Matching a target substitution energy within point defects in crystals that contain silicon

I search 15 point defects in crystals that contain silicon for a substitution energy of 4.996 eV, within 0.200 eV, calculating each candidate in turn with r2SCAN in the unnamed plane-wave code. For each candidate, the change in volume per atom from earlier calculations is:

\begin{tabular}{lrrr}
\hline
candidate & crystal structure & defect & change in volume (\%) \\
\hline
Ca3SiO & Imma & P-doped, cell of 30 atoms & 7.12 \\
MoSi2 & I4/mmm & Cr-doped, cell of 27 atoms & -1.26 \\
SrSiO3 & cubic perovskite & Ca-doped, cell of 40 atoms & -0.86 \\
WSiGe & Cm & Ga-doped, cell of 45 atoms & -0.04 \\
WMo2Si6 & C222 & P-doped, cell of 36 atoms & 0.09 \\
Hf3Si2 & P4/mbm & Al-doped, cell of 30 atoms & 0.60 \\
CoNi3Si8 & Cmmm & Cu-doped, cell of 24 atoms & 1.64 \\
Sc2AlSi2 & P4/mbm & Tl-doped, cell of 30 atoms & 1.59 \\
WMoSi2C4 & P3m1 & Al-doped, cell of 32 atoms & 0.85 \\
ZrSiO4 & I4\_1/a & Ga-doped, cell of 60 atoms & 1.05 \\
PtSi & Pnma & Au-doped, cell of 32 atoms & 0.83 \\
TaSiC2 & P3m1 & Ga-doped, cell of 48 atoms & 0.72 \\
HfPtSi & Pnma & Ti-doped, cell of 24 atoms & -0.89 \\
MoSiC & I4mm & Al-doped, cell of 27 atoms & 2.55 \\
SiC & P6\_3mc & Sb-doped, cell of 32 atoms & 3.01 \\
\hline
\end{tabular}

I choose the next candidate using a trend seen earlier for point defects in crystals that contain silicon: where the change in volume per atom is larger, the substitution energy is mostly higher as well.

The first candidate is Al-doped Hf3Si2, with a substitution energy of 1.206 eV. Too low, so I move to a larger change in volume per atom and pick Sb-doped SiC (3.01 %). The result is 5.188 eV. That matches the target of 4.996 eV within the tolerance, and I stop after two runs.